For Nb5C2N3 (R-3m), we want the pressure that gives a volume per atom of 11.21 Å³ within 0.02 Å³. Calculations with SevenNet-l3i5 in SevenNet settle this. Runs are possible only at the following settings: 0, 2, 4 and 8 GPa.

At 4 GPa, the first result is 11.06 Å³. Our value is too low. It is known that pressure lowers the volume per atom. Following that, we try 2 GPa and obtain 11.14 Å³. A straight line through the last two runs reaches the target at about 0.2 GPa. The nearest available setting is 0 GPa, which gives 11.22 Å³. That is close enough to the target of 11.21 Å³, and the search stops.